We want the biaxial strain in the (11-20) plane at which MgGeO3 (R32) has a strain normal to the plane of -1.08 %, to within 0.10 %. The runs use MACE-MPA-0 in MACE. The available settings are -1.6, -0.8, +0.8 and +1.6 %. There are no runs at any other setting.

We start at -0.8 %. That gives 0.56 %. We know that a crystal that is stretched in a plane usually gets thinner across it. With the current value too high, that points to +0.8 %, and the run there gives -0.56 %. Draw a straight line through the last two points: it hits the target near +1.54 %. We take +1.6 %, the closest setting, and get -1.12 %. Inside the tolerance. The search finishes after three runs.